Among 10 crystals that contain tantalum, one with an effective electron mass of 0.607 mₑ is sought. The tolerance is 0.050 mₑ. Calculations run one by one with Quantum ESPRESSO and PBEsol.

The table below lists one value per candidate. That value is the band gap, taken from earlier calculations.

```json
[
  {"candidate": "LiTaTe2", "structure": "P6_3/mmc", "band gap (eV)": 0.5},
  {"candidate": "ScTaO4", "structure": "Pnc2", "band gap (eV)": 3.6},
  {"candidate": "LiTa2HO6", "structure": "R3", "band gap (eV)": 3.5},
  {"candidate": "NaTaO3", "structure": "P4/mbm", "band gap (eV)": 2.3},
  {"candidate": "ScTaO4", "structure": "Pc", "band gap (eV)": 3.0},
  {"candidate": "K2NaLiTa4O12", "structure": "Amm2", "band gap (eV)": 2.3},
  {"candidate": "La2TaNbO8", "structure": "P2", "band gap (eV)": 3.5},
  {"candidate": "NaLiTa2Ge2O10", "structure": "C2", "band gap (eV)": 3.4},
  {"candidate": "TaTl3Se4", "structure": "I-43m", "band gap (eV)": 2.0},
  {"candidate": "Ta2O5", "structure": "C2/c", "band gap (eV)": 3.1}
]
```

Among crystals that contain tantalum, a larger band gap mostly goes with a larger effective electron mass. This rule comes from earlier results. It is used to pick the next candidate.

The search starts with La2TaNbO8. The result is 2.258 mₑ.

The target is lower. Hence LiTaTe2 is tried, whose band gap is smaller at 0.5 eV. Its value is 0.399 mₑ.

This is below the target. The next candidate should have a larger band gap. The choice is TaTl3Se4 (2.0 eV), which gives 0.587 mₑ.

This crystal is the one that was looked for.